Goal: find the pressure at which FePt (P4/mmm) has a Fermi velocity of 4.719 ×10⁵ m/s (±0.006 ×10⁵ m/s). All runs used LDA in FLEUR MaX-R8.1. Relaxation was done separately, with PBE. Runs are only available at 0, 5, 10 and 20 GPa.

First run at 0 GPa, result 4.731 ×10⁵ m/s.

The value from the first run, at the edge of the available settings, is too high. That leaves one direction only, and 5 GPa gives 4.703 ×10⁵ m/s.

No setting reaches 4.719 ×10⁵ m/s within the tolerance. 0 GPa and 5 GPa are neighbours and bracket it, but both miss. The closest is 0 GPa with 4.731 ×10⁵ m/s, and a straight line between the two results crosses 4.719 ×10⁵ m/s at about 2.1 GPa.